# Setting the density of Hf4Ni7Ge6 (Im-3m) by varying the share of Hf replaced by Zr

For Hf4Ni7Ge6 (Im-3m), we look for the share of Hf replaced by Zr that brings the density to 8.30 g/cm³, within 0.10 g/cm³. The runs are done with SevenNet-l3i5 in SevenNet. Runs can only be done at 0, 25, 50, 75 and 100 %. Nothing in between is available.

At 25 %, the first calculation yields 10.14 g/cm³. The first value lies above the target. Which way to move is not yet known, so a second run follows at 75 %, with 8.87 g/cm³. From a linear estimate through the last two points, the target lies near 97 %. The closest available setting, 100 %, yields 8.24 g/cm³. That is close enough to the target of 8.30 g/cm³, so the search stops here after three runs.